### Finding the pressure that gives ScN (rock salt) a desired elastic constant C11

To find out which pressure gives ScN (rock salt) an elastic constant C11 of 428 GPa, within 3 GPa, we carry out a series of PBEsol calculations in VASP. Calculations are available only at the following settings: 0, 1.5, 3 and 6 GPa.

A first calculation at 1.5 GPa yields 443 GPa. The value is too high, and the direction to move is not yet known, so a second run follows at 3 GPa. It yields 457 GPa. Drawing a straight line through the two most recent results, the target lies at roughly -0.1 GPa. At the nearest setting, 0 GPa, the result is 429 GPa. This is within the tolerance, so the search ends here after three runs.

It is useful to see these runs side by side, so the table below repeats each of them in the order in which it was made.

```
pressure (GPa),C11 (GPa)
1.5,443
3,457
0,429
```